# Which of the crystals of three elements has the wanted band gap

I looked for a band gap of 3.111 eV, within 0.200 eV, among 9 crystals of three elements. Each candidate was calculated in turn, using HSEsol in the unnamed plane-wave code. I didn't relax the structures with the method used here. They had been relaxed with PBE beforehand. These are the known mean atomic masses of the candidates:

```
candidate         mean atomic mass (u)
TiZnO3 (Pna2_1)                  32.25
PbTiO3 (P4mm)                    60.61
Cs3CoF6 (Fm-3m)                  57.17
ZrCoAs (P4/nmm)                  75.03
Al3In2N5 (R-3m)                  38.06
AlGaO3 (Cm)                      28.94
NiCu2Se3 (P-6m2)                 70.45
GaIn3O6 (R3)                     51.02
In2CuO4 (spinel)                 51.03
```

Earlier results for crystals of three elements show that those with a higher mean atomic mass mostly have a smaller band gap. I used that to pick the next candidate.

I started with GaIn3O6, which gave 2.596 eV. The value was too low, so the next candidate needed a lower mean atomic mass. Al3In2N5 has 38.06 u. Its result was 3.268 eV. This one fits, so I stopped here.